Goal for AlIn3O6 (R3): find the biaxial strain in the (0001) plane that gives a mean nearest-neighbour distance of 2.0297 Å, to within 0.0020 Å. Runs are done in VASP at the PBE level. The available settings are -1.2, 0, +1.2 and +2.4 %, and no others can be run.

First run at 0 %: 2.0167 Å.

Stretching a crystal usually moves its atoms apart. With the value too low, that points to +1.2 % as the next setting. Result: 2.0288 Å.

That meets the target: +1.2 %, with 2.0288 Å, after two runs.